## Matching a set Debye temperature within a group of crystals of space group Cmmm

Which of 12 crystals of space group Cmmm has a Debye temperature of 259.5 K, within 10.0 K? The Debye temperature is calculated for one candidate at a time, with PET-OMat-S in UPET. Each candidate's mean atomic mass is known beforehand, as listed below.

| candidate | mean atomic mass (u) |
|---|---|
| MgAl3 | 26 |
| AlIn3Au2 | 128 |
| Al6CoRh2Ru3 | 61 |
| CaSnS2 | 56 |
| FeCoPt2 | 126 |
| Ta3ZnGa | 136 |
| HfGeO4 | 53 |
| YSc3InN5 | 41 |
| Ta3NbC4 | 85 |
| HfMnGa2 | 93 |
| LaCuPt4 | 164 |
| LaNi2Cu3 | 74 |

The search was guided by earlier results for crystals of space group Cmmm. In these, the Debye temperature is mostly lower where the mean atomic mass is higher.

The search starts with FeCoPt2. The result is 339.0 K. The result is too high. The next crystal, Ta3ZnGa, has a higher mean atomic mass of 136 u. It yields 346.3 K. The result for Ta3ZnGa moved away from the target. This goes against the rule of thumb. The mean atomic mass is not all that counts. The search continues. Since the value exceeds the target, we turn to a crystal with a higher mean atomic mass, LaCuPt4 (164 u). Its result is 252.9 K. This crystal is the one sought. The search needed three runs in total.